We require a crystal, from 13 crystals that contain magnesium, whose maximum zone-centre phonon frequency without LO shift is 640.2 cm⁻¹ (tolerance 20.0 cm⁻¹). Each candidate is calculated in turn with VASP 6.6.1 at the rev-vdW-DF2 level.

Values of volume per atom from earlier calculations are available for all candidates and are given here.

```json
[
  {"candidate": "MgSnO3", "structure": "R3m", "volume per atom (Å³)": 13.95},
  {"candidate": "MgPbI4", "structure": "R-3m", "volume per atom (Å³)": 37.40},
  {"candidate": "SrMgI4", "structure": "R-3m", "volume per atom (Å³)": 38.20},
  {"candidate": "MgAl2Se4", "structure": "R-3m", "volume per atom (Å³)": 24.24},
  {"candidate": "MgPbO2", "structure": "P4/nmm", "volume per atom (Å³)": 18.27},
  {"candidate": "MgSnSe2", "structure": "P4mm", "volume per atom (Å³)": 27.32},
  {"candidate": "MgSnN2", "structure": "P3m1", "volume per atom (Å³)": 14.25},
  {"candidate": "MgTiSe3", "structure": "P4mm", "volume per atom (Å³)": 28.49},
  {"candidate": "MgTiO3", "structure": "P4mm", "volume per atom (Å³)": 12.46},
  {"candidate": "MgAlSi", "structure": "P4/nmm", "volume per atom (Å³)": 18.05},
  {"candidate": "MgIn2H8", "structure": "P-3m1", "volume per atom (Å³)": 14.71},
  {"candidate": "MgZnCl4", "structure": "P-4m2", "volume per atom (Å³)": 24.91},
  {"candidate": "Mg2CdSnO4", "structure": "Pm", "volume per atom (Å³)": 12.93}
]
```

Among crystals that contain magnesium, a larger volume per atom has generally gone with a lower maximum zone-centre phonon frequency without LO shift in earlier results, and the search is steered accordingly. The first calculation, for MgAl2Se4, yields 460.7 cm⁻¹. The value falls short of the target. We therefore moved to MgPbO2, whose volume per atom is smaller at 18.27 Å³, and obtained 637.1 cm⁻¹. This is the crystal sought, and the search ends after two runs.